Goal: find the pressure at which the lattice parameter b of SiGeO4 (Imm2) reaches 7.8070 Å, within 0.0600 Å. Calculated with PET-OMat-S in UPET. We can compute at 0, 2.5, 5 and 7.5 GPa and at no other settings.

First run at 0 GPa: 8.9587 Å.

Value too high at this point. Pressure usually shortens the lattice parameters, so we try 2.5 GPa next. The run gives 8.4815 Å.

By a straight line through the last two points, the target lies at about 6.0 GPa. The run at 5 GPa, the closest setting available, gives 8.0481 Å.

A line through the last two points hits the target near 6.4 GPa. Closest option is 7.5 GPa. Got 7.7765 Å.

The result is within the tolerance. The search is finished after four runs.